The search covers 10 crystals that contain sodium. Band gap is calculated successively with HSE06@PBE in GPAW until a value within 0.2 eV of 1.0 eV is found. The calculations use structures previously relaxed with PBE. The candidates and their known mean atomic mass:

```
candidate                  mean atomic mass (u)
Na4Zn4AsP3 (P-43m)                         43.4
KNaPdH4 (I-4m2)                            24.6
KNaGeF6 (F-43m)                            27.6
KNaTe2H2 (Pm)                              53.2
NaLaHf2O6 (I-42m)                          61.5
Na2OsO4 (P-62m)                            42.9
NaAlO2 (Pna2_1)                            20.5
NaSnIBr2 (P4/mmm)                          85.7
NaNbO3 (cubic perovskite)                  32.8
NaNbSe2 (P6_3/mmc)                         68.5
```

For crystals that contain sodium, earlier results indicate that the band gap is mostly smaller where the mean atomic mass is higher. Candidates are selected accordingly. The search starts with KNaTe2H2, which gives 2.9 eV. Since the value is above the target, NaNbSe2 is chosen for its higher mean atomic mass (68.5 u). Result: 0.8 eV. This crystal fits the search, which ends after two runs.